**Finding the strain along [010] under uniaxial stress that gives Sr2CaTi3O9 (Cmmm) a chosen volume per atom**

In this search, the setting that changes is the strain along [010] under uniaxial stress, and the goal is a volume per atom of 11.42 Å³ for Sr2CaTi3O9 (Cmmm), within 0.01 Å³. All runs use LDA in GPAW 26.7.0. Only the following settings can be computed: -2, -1, 0, +1 and +2 %.

Starting at 0 %, the calculation returns 11.36 Å³. With the current result too low, physics offers a clear hint: stretching a crystal usually gives it more volume. Following that hint, the search moves to +1 %, which gives 11.42 Å³. The value now falls within the accepted range around the target, so the search is complete after two runs.